**Adjustment of strain along [001] under uniaxial stress to reach a chosen volume per atom for Ni5Pt (Cmmm)**

At which strain along [001] under uniaxial stress the volume per atom of Ni5Pt (Cmmm) reaches 11.608 Å³, within 0.005 Å³, is determined below by a series of MEAM calculations in LAMMPS 22 Jul 2025. The available runs are restricted to the settings -2, -1, 0, +1 and +2 %.

The search starts at 0 %, where the result is 11.618 Å³. The last value was too high. Because stretching a crystal usually gives it more volume, the search continued at −2 %, where the value is 11.572 Å³. The target is bracketed by the runs at −2 % and 0 %. The next run, at −1 %, gives 11.595 Å³. No setting meets the tolerance. The target of 11.608 Å³ lies between the results for the neighbouring settings −1 % and 0 %, but neither is close enough. The nearer of the two is 0 %, with 11.618 Å³. Linear interpolation between the two results reaches the target at about −0.4 %.